We seek the biaxial strain in the (001) plane that brings the strain normal to the plane of SiGe5N8 (Pm) to 1.3 %, within 0.2 %, using r2SCAN calculations in VASP 6.6.1. Restriction: the setting is limited to -3, -1.5, +1.5 and +3 %.

First run, at −3 %: 2.3 %. Result so far: too high. Known relation: a crystal that is stretched in a plane usually gets thinner across it. Next setting accordingly: −1.5 %. Value: 1.2 %. That meets the target of 1.3 % within the tolerance, so no further run is needed.